# Finding a crystal with a set density among crystals of space group Pnma that contain oxygen

Using PET-OMAD-S in UPET 0.3.1, calculate the density of 12 crystals of space group Pnma that contain oxygen one by one until one comes to 5.6 g/cm³ within 0.2 g/cm³.

Before starting, the mean atomic mass of each crystal is available, as follows.

| candidate | mean atomic mass (u) |
|---|---|
| CaCO3 | 20.02 |
| BaCO3 | 39.47 |
| TiSO5 | 22.85 |
| Ba2SiO4 | 52.39 |
| MgCO3 | 16.86 |
| SrCO3 | 29.53 |
| LiO | 11.47 |
| ZnGeO3 | 37.20 |
| PbHBrO | 76.03 |
| K2ZrO3 | 36.24 |
| WPO5 | 42.12 |
| LiNbGeO5 | 31.56 |

Past results for crystals of space group Pnma that contain oxygen: where the mean atomic mass is higher, the density is mostly higher too. Choosing candidates on that basis.

1. For MgCO3, taken first, the calculated density is 2.9 g/cm³.
2. Result below target. Next candidate Ba2SiO4, whose mean atomic mass of 52.39 u is higher. It gives 5.5 g/cm³.

This is the crystal sought (target 5.6 g/cm³). Search stopped after two runs.